### Finding the share of Al replaced by Ti that gives AlRu (CsCl type) a chosen density of states near the Fermi level

Our question: at what share of Al replaced by Ti does the density of states near the Fermi level of AlRu (CsCl type) reach 0.47 states/eV per atom, within 0.04 states/eV per atom? We answer it with r2SCAN calculations in VASP 6.6.1. We can only run the calculation at a fixed set of settings. These are 0, 25, 50, 75 and 100 %.

The first run is at 25 %. It gives 0.60 states/eV per atom.

That is too high. One run does not tell us which way to go. So we make a second run, at 75 %. It gives 0.34 states/eV per atom.

A linear estimate from the last two runs puts the target near 50 %. We take the closest setting we have, 50 %. The result is 0.55 states/eV per atom.

No setting reaches the target. The target of 0.47 states/eV per atom lies between the results for 50 % and 75 %, which are neighbours, but neither is within the tolerance. The closest is 50 %, with 0.55 states/eV per atom. A straight line between the two results reaches the target at about 60 %.

Below, each run appears once, in the order in which it was made.

| share replaced (%) | DOS within 0.4 eV of the Fermi level (states/eV per atom) |
|---|---|
| 25 | 0.60 |
| 75 | 0.34 |
| 50 | 0.55 |